This search covers 12 crystals that contain hafnium. The aim is a volume per atom of 14.285 Å³, within 0.300 Å³, calculated with SevenNet-0 in SevenNet, one crystal after another. The table below gives the mean atomic mass, known in advance, for each candidate.

| candidate | structure | mean atomic mass (u) |
|---|---|---|
| Zr2HfGeO8 | C222 | 46.8 |
| ZrHf2TiN4 | C2/m | 69.0 |
| Sr3Hf2TiO9 | P-3m1 | 54.1 |
| HfAu2 | I4/mmm | 190.8 |
| HfTiPb2O6 | P4mm | 73.7 |
| SrCaHf2O6 | Amm2 | 58.1 |
| HfPbSO2 | P4/mmm | 89.9 |
| Hf8C3N3 | C2/m | 107.6 |
| Hf2SiGeO8 | P-1 | 48.8 |
| HfSnO4 | Pmn2_1 | 60.2 |
| ZrHf3Se8 | P-42m | 104.9 |
| Sr2HfRuO6 | C2/m | 55.1 |

Within crystals that contain hafnium, earlier results show that a higher mean atomic mass mostly means a larger volume per atom. The search relies on this rule for these crystals only.

We begin the search at HfSnO4, which yields 12.661 Å³. The result lies below the target. Next is HfTiPb2O6, whose mean atomic mass is higher (73.7 u), and it yields 13.883 Å³. Too low. We pick HfPbSO2 with a higher mean atomic mass of 89.9 u and obtain 17.379 Å³. The search stops here after three runs. The results so far and the search rule put the wanted mean atomic mass between 73.7 u and 89.9 u, but none of the untried candidates falls in that range. The closest result is 13.883 Å³ for HfTiPb2O6.